Crystals that contain indium: locating a crystal with a chosen band gap

This search covers 10 crystals that contain indium. We seek a band gap of 1.73 eV within 0.07 eV. Each candidate is calculated in turn with PBE in VASP. Earlier calculations give the volume per atom of each candidate:

| candidate | structure | volume per atom (Å³) |
|---|---|---|
| In3AsP2 | P4mm | 22.887 |
| Al2InN3 | R3 | 12.307 |
| In4TeSe2S | Cm | 29.920 |
| InAg7O4 | P2/m | 19.180 |
| AlGa3In3As7 | R3m | 26.209 |
| HfZnIn2O6 | P-6m2 | 13.240 |
| In4BAs2N3 | R3m | 18.936 |
| ScTa2InO8 | P2 | 12.247 |
| Al3InP4 | Amm2 | 22.123 |
| Y2Zn8InAg | Pmmm | 18.630 |

This trend holds for crystals that contain indium in earlier results: a larger volume per atom mostly means a smaller band gap. It guides the next choice.

The first candidate is In3AsP2. Its band gap comes out at 0.00 eV. Since the value is too low, we try HfZnIn2O6. Its volume per atom of 13.240 Å³ is smaller. The result is 0.00 eV. Since this is too low, a crystal with a smaller volume per atom is taken next: ScTa2InO8, with a volume per atom of 12.247 Å³, which gives 3.50 eV. Since the value is too high, we try Al2InN3. Its volume per atom of 12.307 Å³ is larger. The result is 1.84 eV. The search found no matching crystal. Judging by the results and the guiding rule, the wanted volume per atom lies between 12.307 Å³ and 13.240 Å³. The untried candidates all fall outside these limits. Of the computed crystals, Al2InN3 came nearest, at 1.84 eV.